The question is at which pressure the lattice parameter c of MgHgS2 (P-4m2) reaches 5.4826 Å, within 0.0100 Å. Calculations with LDA in CP2K are used to answer it. Calculations are available only at 0, 1, 2 and 4 GPa.

The first setting tried is 0 GPa. It gives 5.5825 Å. Because pressure usually shortens the lattice parameters, the search can respond to a value that is too high in a definite way. It continues with 1 GPa. That run gives 5.5333 Å.

A straight line through the last two runs reaches the target at about 2.0 GPa. The nearest available setting is 2 GPa, which gives 5.4836 Å. This result is within the tolerance. No further run is needed.